### Screening of crystals that contain carbon for a specified Young's modulus

To determine which of 10 crystals that contain carbon has a Young's modulus of 272.8 GPa (tolerance 10.0 GPa), successive PET-OMAD-S calculations were performed in UPET, one candidate at a time. The formation energy of each candidate, as obtained in earlier calculations, appears in the table below.

| candidate | formation energy (eV/atom) |
|---|---|
| ZrTa3C4 (C2/m) | −0.795 |
| GaB12C2 (R-3m) | −0.010 |
| Sc2Cd2P2C (P-6m2) | −0.325 |
| Ta5NbC3 (P31m) | −0.635 |
| Ge2Pb5C3 (R3m) | 1.095 |
| SiGe3C2 (P6_3/mmc) | 0.856 |
| Si4GeSn2PbC4 (Cm) | 0.408 |
| Hf3NbC4 (Pm-3m) | −0.942 |
| TiMoC (P3m1) | −0.555 |
| Zr3HfC3N (R3m) | −1.254 |

In previous work on crystals that contain carbon, crystals with a higher formation energy were found for the most part to have a lower Young's modulus. This observation informed the order in which candidates were examined.

The first candidate, TiMoC, gave a Young's modulus of 190.0 GPa. The result lies below the target. The next candidate, Hf3NbC4, has a lower formation energy (−0.942 eV/atom) and gave 404.7 GPa. Joining the last two results by a straight line gives a formation energy of approximately −0.704 eV/atom for the target. The candidate nearest to this, Ta5NbC3 (−0.635 eV/atom), returned 272.2 GPa. As the value lies within the tolerance, this is the crystal sought, found after three runs.